# Transverse speed of sound across crystals that contain carbon: locating a match

Goal: a transverse speed of sound of 1.4 km/s, with a tolerance of 0.1 km/s. Candidates: 11 crystals that contain carbon. Method: PET-OMat-S in UPET, one crystal per run. Known from earlier calculations, the volume per atom values of the candidates are as follows.

| candidate | volume per atom (Å³) |
|---|---|
| Ti2RuC2N (P-3m1) | 9.91 |
| Si5SnPbC5 (P3) | 13.60 |
| Ti6NbCrC4 (P-6m2) | 12.60 |
| HfTi2CN2 (P-3m1) | 10.60 |
| Nb5C6 (P6_3/mcm) | 12.19 |
| V3Ga2WC2 (P3m1) | 12.39 |
| TaNbC2 (R-3m) | 11.33 |
| Si2SnC3 (P3m1) | 12.39 |
| V2AlC (R3m) | 12.03 |
| CaAs2C (R-3m) | 30.92 |
| Hf2TaSiC2 (P3m1) | 14.01 |

For crystals that contain carbon, a larger volume per atom has mostly come with a lower transverse speed of sound in earlier results, and the choice uses this.

Starting with Hf2TaSiC2 gives 3.2 km/s. The last result is above the target, so the search moves to a larger volume per atom. CaAs2C, with 30.92 Å³, gives 1.3 km/s. With this result, the crystal sought is identified.